This search aims to find the pressure at which Sr2VInS6 (Pmm2) attains a volume per atom of 24.89 Å³, to within 0.20 Å³, using r2SCAN calculations in the unnamed plane-wave code. Because the runs could be performed only at 0, 2, 4 and 8 GPa, the search for the wanted value is restricted to these settings.

A first calculation at 4 GPa gives 23.08 Å³. The value so far was too low. Because pressure lowers the volume per atom, the next run used 2 GPa, which gave 23.88 Å³. Drawing a straight line through the last two results places the target near −0.5 GPa. The run at 0 GPa, the nearest possible setting, gives 24.81 Å³. This lies within the tolerance, so the search ends here.